## Screen of crystals that contain aluminium by bulk modulus

The target is a bulk modulus of 184.7 GPa, with a tolerance of 6.0 GPa, among 15 crystals that contain aluminium. Each candidate is calculated in turn with SevenNet-0 in SevenNet.

The table below lists the volume per atom of each candidate, taken from earlier calculations.

| candidate | volume per atom (Å³) |
|---|---|
| LuAlO3 (R3m) | 11.4 |
| AlB4N5 (R3m) | 6.8 |
| AlIn3Sb2P2 (Cm) | 29.5 |
| YAlGaN3 (P2_1) | 13.1 |
| Al5Ni3Cu2 (C2/m) | 13.3 |
| AlInBiAs (Pm) | 31.0 |
| Ti2NbAl5Co4 (Pm) | 13.8 |
| YSc4AlInN7 (Cm) | 11.8 |
| MnAl4Ni (I4/mmm) | 15.4 |
| AlInCu2O4 (C2/m) | 12.3 |
| Al2Ga2SbP3 (Pm) | 22.6 |
| AlMoB3 (Cm) | 10.3 |
| EuAlGa3 (I4mm) | 21.1 |
| TaNbAl2Se8 (C2/m) | 22.2 |
| ZnAlFe2Co4 (P4/mmm) | 11.7 |

Earlier results for crystals that contain aluminium show that those with a larger volume per atom mostly have a lower bulk modulus. This guides the choice of candidates. A first calculation for Al5Ni3Cu2 yields a bulk modulus of 124.1 GPa. The result falls short of the target. Moving to a smaller volume per atom, the next candidate is AlB4N5 (6.8 Å³), which gives 351.6 GPa. By a linear estimate from the last two results, the target corresponds to a volume per atom of about 11.6 Å³. Among those left, ZnAlFe2Co4 is nearest with 11.7 Å³. It gives 184.9 GPa. This is the crystal that was looked for, so the search ends here.